I looked for the biaxial strain in the (001) plane at which the volume per atom of LaYAl2O6 (Imm2) hits 10.88 Å³ (tolerance 0.01 Å³), using PBE in VASP. Runs are only available at 0, +0.5, +1 and +1.5 %.

A first run at 0 % gives 10.81 Å³.

Since stretching a crystal usually gives it more volume and the value so far is too low, +0.5 % is the next setting to try. It gives 10.88 Å³.

That is within the tolerance, so the search stops here.